The exercise asked at which thickness of a film with (10-10) faces the work function of ZnNiTe2 (P-3m1) reached 4.743 eV, within 0.007 eV. Calculations with PBE in Quantum ESPRESSO 7.5 were used to answer it. Before these calculations, the crystal structures had been relaxed with PBEsol. The available settings were 3.7, 7.3, 11 and 14.6 Å, and no calculations were made between or beyond them.

Starting at 7.3 Å, we found 4.682 eV. Too low, but one run alone did not reveal which way to move. A run at 3.7 Å followed and gave 4.465 eV. The last step went the wrong way, so the next run was made on the other side, at 11 Å. It gave 4.724 eV. Since the last step had not gone far enough, we continued to 14.6 Å, which gave 4.742 eV. This fell within the tolerance, so the search was complete after four runs.